### Which strain along [001] under uniaxial stress gives Al2Ga2AsN3 (Cm) the volume per atom we want

The question here is at which strain along [001] under uniaxial stress the volume per atom of Al2Ga2AsN3 (Cm) reaches 13.35 Å³, within 0.01 Å³. We answer it with PET-OMAD-S calculations in UPET. The available settings are -1.5, -0.75, 0, +0.75 and +1.5 %, and no others can be run.

Our first run is at 0 %, with a result of 13.39 Å³. Running -1.5 % next gives 13.30 Å³. The choice of side comes from the fact that stretching a crystal usually gives it more volume, and the value before it was too high.

A linear estimate from the last two runs gives about -0.67 %. The nearest setting we can use is -0.75 %, and it gives 13.35 Å³. With that, the result is inside the tolerance and no further runs are needed.

Every run from the steps above, in order:

| strain (%) | volume per atom (Å³) |
|---|---|
| 0 | 13.39 |
| -1.5 | 13.30 |
| -0.75 | 13.35 |